Finding the biaxial strain in the (100) plane that gives Al2Ru (Fddd) a set mean nearest-neighbour distance

We calculate the mean nearest-neighbour distance of Al2Ru (Fddd) with MACE-MPA-0 in MACE 0.3.16 at several values of the biaxial strain in the (100) plane until it equals 2.5987 Å within 0.0020 Å. Runs can be made at -1, -0.5, 0, +0.5 and +1 % only.

Start at -0.5 %, which gives 2.5709 Å.

The current value is too low. As stretching a crystal usually moves its atoms apart, 0 % is the setting to try next. It gives 2.5797 Å.

Drawing a straight line through the last two results gives roughly +1.08 %. The closest setting, +1 %, yields 2.5976 Å.

This lies within the tolerance. Done after three runs.